### Worked example: choosing among crystals of space group Pm-3m by density

Consider 10 crystals of space group Pm-3m. Using rev-vdW-DF2 in Quantum ESPRESSO, we calculate the density candidate by candidate until one reaches 3.5 g/cm³ within 0.1 g/cm³. For each candidate we already know the mean atomic mass, as shown in the following table.

```
candidate  mean atomic mass (u)
Si                           28
In                          115
P                            31
As                           75
Sb                          122
Mg4Se3S                      46
Se                           79
Mg3CdO4                      31
Bi                          209
Sn                          119
```

For crystals of space group Pm-3m, earlier results indicate that mean atomic mass and density mostly rise together: those with a higher mean atomic mass tend to have a higher density. We let this steer the search.

We start with Se, for which the calculation gives 5.8 g/cm³.

The value lies above the target, so the next candidate should have a lower mean atomic mass. We take Si, with 28 u, and obtain 2.8 g/cm³.

Joining the last two results by a straight line, we expect the target near a mean atomic mass of 40 u. The closest remaining candidate is Mg4Se3S, at 46 u, which yields 3.9 g/cm³.

Since the result is too high, we choose P, whose mean atomic mass of 31 u is lower. The calculation gives 3.5 g/cm³.

This crystal is therefore the one we were looking for.